The question here is at which biaxial strain in the (001) plane the minimum direct gap of HfO2 (P4_2/nmc) reaches 3.7 eV, to within 0.1 eV. We answer it with PBEsol calculations in VASP 6.6.1. Any answer must be taken from the settings that can actually be run, which are 0, +1.5, +3 and +4.5 %.

A first calculation at +3 % yields 4.0 eV. That is too high, and a single run does not show which way to go, so a second run is made at +1.5 %. It gives 4.4 eV. A straight line through the last two runs reaches the target at about +4.1 %. The nearest available setting is +4.5 %, which gives 3.7 eV. The result lies within the tolerance, which ends the search after three runs.